In this part I wanted to find out which of 10 crystals of space group R3m has a shear modulus of 118.29 GPa, within 2.00 GPa. I calculated the shear modulus for one candidate at a time with PBE in the unnamed plane-wave code.

The following table shows the volume per atom of the candidates, as known from earlier calculations.

\begin{tabular}{lr}
\hline
candidate & volume per atom (Å³) \\
\hline
HgSnCO & 17.19 \\
Ga2SbAs & 26.86 \\
Ti2GaNi2P & 14.59 \\
YSc2GaN4 & 11.84 \\
Al5As2P3 & 21.89 \\
GaInAsP & 25.09 \\
NaZrS2 & 20.31 \\
Al2Ga2AsN3 & 13.50 \\
Sc3AlInN5 & 11.19 \\
Al4SbAsP2 & 23.64 \\
\hline
\end{tabular}

Among crystals of space group R3m, a larger volume per atom mostly goes with a lower shear modulus, according to earlier results. This helped me decide which candidate to try. For Ga2SbAs, the first candidate, I got a shear modulus of 32.56 GPa. Because the result was too low, I looked for a smaller volume per atom and chose Sc3AlInN5 at 11.19 Å³. I got 119.30 GPa. This crystal matches the target of 118.29 GPa within the tolerance, which ended my search.